Goal: find the pressure at which the lattice parameter b of RhIrO4 (Cmmm) reaches 6.20 Å, within 0.01 Å. We run PET-OMAD-S calculations in UPET 0.3.1. We can run the calculations only at 0, 4, 8, 12 and 16 GPa.

We begin with 0 GPa, which yields 6.34 Å.

The value so far is too high. Since pressure usually shortens the lattice parameters, the next run moves to 4 GPa, which gives 6.30 Å.

The value moves toward the target but does not reach it, so we go further to 8 GPa: 6.26 Å.

Right direction, too short a step. The next run at 16 GPa gives 6.20 Å.

The value is close enough to 6.20 Å, so the search closes after four runs.